Calculations with r2SCAN, performed in VASP for one candidate at a time, are used to find which of 9 films that contain tellurium has a work function of 5.5 eV to within 0.1 eV. The candidates and their mean nearest-neighbour distance, as known from earlier calculations, are given in the table below.

| candidate | crystal structure | film | mean nearest-neighbour distance (Å) |
|---|---|---|---|
| Sn3Te2Se(010) | C2/m | 19.7 Å | 2.9577 |
| ZnCuTeS(11-20) | R3m | 5.7 Å | 2.3083 |
| SnPb2Te2Se(11-20) | P-3m1 | 6.6 Å | 3.0394 |
| LaTe(110) | rock salt | 13.6 Å | 3.1850 |
| Al2GaInTe3Se(010) | Immm | 8.8 Å | 2.8411 |
| Ge2Sb2Te5(010) | Cm | 9.0 Å | 2.7869 |
| RhTe2(001) | Pa-3 | 12.9 Å | 2.6353 |
| TaTe4(110) | P4/mcc | 18.4 Å | 2.8552 |
| ReTeS(001) | F-43m | 10.0 Å | 2.4624 |

Among films that contain tellurium, a larger mean nearest-neighbour distance has in earlier results mostly gone with a smaller work function, and the selection is guided accordingly.

For SnPb2Te2Se(11-20), the first candidate, the work function comes out as 4.3 eV. As the result falls short of the target, the next candidate should have a smaller mean nearest-neighbour distance. RhTe2(001), at 2.6353 Å, is chosen and yields 4.6 eV. Since the result is too low, the search moves to a smaller mean nearest-neighbour distance. The candidate ZnCuTeS(11-20), whose mean nearest-neighbour distance is 2.3083 Å, gives 5.4 eV. Accordingly, this is the crystal sought, and the search is concluded.